## A search through films that contain titanium for a given ionisation energy

One of 14 films that contain titanium is wanted with an ionisation energy of 7.0 eV, within 0.1 eV. Candidates are calculated one at a time with r2SCAN, using GPAW 26.7.0.

Each candidate's band gap has been calculated before, and those values are collected below.

```
candidate       crystal structure                   film  band gap (eV)
TiCoBi(110)          half-Heusler                 10.5 Å            0.3
MgTi2O5(001)                 Cmcm                 15.0 Å            2.7
HfTiO4(010)              P2_12_12                 10.1 Å            3.2
TiRuTe(110)          half-Heusler                 10.7 Å            0.4
TiSiC2(11-20)                P3m1                  4.9 Å            0.6
TiRhAs(110)          half-Heusler                  8.2 Å            0.2
TiCoSb(110)          half-Heusler                  8.3 Å            0.3
CdTiO3(10-11)                 R-3                 17.4 Å            3.2
TiWO4(100)                 Pmn2_1                  5.7 Å            0.4
HfTiS4(010)                    Pc                 18.6 Å            0.9
ZrHfTi2O8(100)               Imm2                 10.1 Å            2.1
Ti2Rh2AsP(110)                  –  8 Å, P at the surface            0.2
TiGeO4(010)                  Cmmm                  9.8 Å            1.2
TiSnS4(110)                  Imma                 10.0 Å            1.1
```

The choice is guided by a trend seen in earlier results for films that contain titanium: those with a larger band gap mostly have a higher ionisation energy as well.

The search starts with MgTi2O5(001), which gives 6.3 eV. Since the value is below the target, the search moves to a crystal with a larger band gap, namely HfTiO4(010) (3.2 eV), which gives 7.0 eV. This is within the tolerance of the target value, so this crystal is the answer.